## Locating a crystal with a given longitudinal speed of sound among crystals of space group C2/c

The task is to find, among 9 crystals of space group C2/c, one with a longitudinal speed of sound of 7.0 km/s within 0.1 km/s. Candidates are calculated one after another using rigid-ion Morse in LAMMPS 22 Jul 2025.

The following table gives the mean nearest-neighbour distance for each candidate, as found in earlier calculations.

| candidate | mean nearest-neighbour distance (Å) |
|---|---|
| Ba2MnO3 | 2.261 |
| SiGe2SnO8 | 1.856 |
| SrCoGe2O6 | 1.822 |
| SrNiSi2O6 | 1.726 |
| SrZnSi2O6 | 1.725 |
| Sr2MnO3 | 2.182 |
| MgZnSi2O6 | 1.677 |
| MgTiO3 | 1.832 |
| ZrSi2O6 | 1.649 |

For crystals of space group C2/c, previous calculations suggest that as the mean nearest-neighbour distance rises, the longitudinal speed of sound tends to fall. We choose the next candidate on that basis. Our first candidate, SrCoGe2O6, gives 5.3 km/s. This is too low, so the next candidate should have a smaller mean nearest-neighbour distance: ZrSi2O6, with 1.649 Å. It gives 7.9 km/s. The last two results, joined by a straight line, point to a mean nearest-neighbour distance near 1.709 Å. We therefore try SrZnSi2O6 (1.725 Å), the nearest remaining candidate, and obtain 6.5 km/s. A straight line through the last two results puts the target at a mean nearest-neighbour distance of about 1.698 Å. Of the remaining candidates, MgZnSi2O6 comes nearest (1.677 Å), and it gives 6.9 km/s. This is the crystal we were looking for, so the search stops here.